Screening crystals of space group I-42m for a target maximum zone-centre phonon frequency without LO shift

Which of 14 crystals of space group I-42m has a maximum zone-centre phonon frequency without LO shift of 548 cm⁻¹, within 20 cm⁻¹? I calculate the maximum zone-centre phonon frequency without LO shift with SevenNet-l3i5 in SevenNet, one candidate at a time.

For every candidate, the mean atomic mass is known in advance and given below.

```
candidate,mean atomic mass (u)
BaHfAl2O6,46.6
LuScAl2O6,37.0
LuYAl2O6,41.4
TlAg2AsO4,69.9
Zr3HfS8,59.1
BaSrRu2O6,52.3
RbScRu2O6,42.9
KNa2AsO4,28.0
CaHfAl2O6,36.9
ZrCdCu2Se4,80.8
SrHfAl2O6,41.6
LiAg2AsO4,45.2
KNb2BiO6,53.0
NaScSn2O6,40.1
```

Earlier results for crystals of space group I-42m show that those with a higher mean atomic mass mostly have a smaller value of maximum zone-centre phonon frequency without LO shift. I use this to choose the next candidate. For LiAg2AsO4, the first candidate, the maximum zone-centre phonon frequency without LO shift comes out as 715 cm⁻¹. That is too high, so I take a crystal with a higher mean atomic mass next: Zr3HfS8, whose mean atomic mass is 59.1 u. It gives 360 cm⁻¹. A straight line through the last two results puts the target at a mean atomic mass of about 51.7 u. Of the candidates left, BaSrRu2O6 comes nearest, with 52.3 u, and it gives 547 cm⁻¹. This crystal meets the target, and I end the search.